Target Young's modulus for C (diamond), varying the share of C replaced by Ge

This search looks for the share of C replaced by Ge that brings the Young's modulus of C (diamond) to 139 GPa, within 9 GPa, using PBEsol in GPAW 26.7.0. Possible settings: 0, 25, 62.5, 75 and 100 % only.

First run at 0 % gives 1144 GPa. First run at an end of the range: too high. Remaining settings all lie on one side, and 25 % is next, with 539 GPa. The last change moved toward the target without reaching it, so 62.5 % is next and gives 233 GPa. Following a straight line through the last two runs, about 74 % should hit the target. At 75 %, the nearest setting available, the result is 159 GPa. The last step went the right way but not far enough, so the next run is at 100 %, further on. It gives 116 GPa. No setting meets the target of 139 GPa. The results of 75 % and 100 %, neighbouring settings, lie on either side of it, but neither is within the tolerance. Closest is 75 %, with 159 GPa. A straight line between the two results reaches 139 GPa at about 87 %.